### Which of the niobium-doped crystals that contain oxygen meets a target gap between filled and empty levels

Target: a gap between filled and empty levels of 1.971 eV, within 0.100 eV. Candidates: 10 niobium-doped crystals that contain oxygen. Method: HSE06 in the unnamed code, one candidate per run.

Earlier calculations give the distance to the site's neighbours of each candidate:

| candidate | crystal structure | defect | mean distance to neighbours (Å) |
|---|---|---|---|
| YTaO4 | C2/c | Nb-doped, cell of 24 atoms | 1.89 |
| LaVO4 | I4_1/amd | Nb-doped, cell of 36 atoms | 1.83 |
| Si2N2O | Cmc2_1 | Nb-doped, cell of 40 atoms | 1.95 |
| Al2O3 | R-3c | Nb-doped, cell of 70 atoms | 2.09 |
| Y2O3 | C2/m | Nb-doped, cell of 30 atoms | 2.30 |
| SiO2 | P3_221 | Nb-doped, cell of 27 atoms | 1.90 |
| ScV2AgO7 | C2 | Nb-doped, cell of 33 atoms | 1.84 |
| CaTa4O11 | P6_322 | Nb-doped, cell of 32 atoms | 1.98 |
| Ba2SnO4 | I4/mmm | Nb-doped, cell of 35 atoms | 2.06 |
| LaTaO4 | Cmc2_1 | Nb-doped, cell of 24 atoms | 1.98 |

The choice draws on earlier results for niobium-doped crystals that contain oxygen: there, a larger distance to the site's neighbours usually comes with a smaller gap between filled and empty levels. For Nb-doped ScV2AgO7, the first candidate, the gap between filled and empty levels comes out as 3.602 eV. Since the result lies above the target, Nb-doped CaTa4O11 comes next, with a larger distance to the site's neighbours of 1.98 Å. Its value is 4.933 eV. Against the rule of thumb, Nb-doped CaTa4O11 lands further from the target. The distance to the site's neighbours alone does not decide the outcome, and the search continues. A larger distance to the site's neighbours should lower the result, so Nb-doped Y2O3 (2.30 Å) follows and gives 2.026 eV. That matches the target of 1.971 eV, so this is the crystal sought. The search ends after three runs.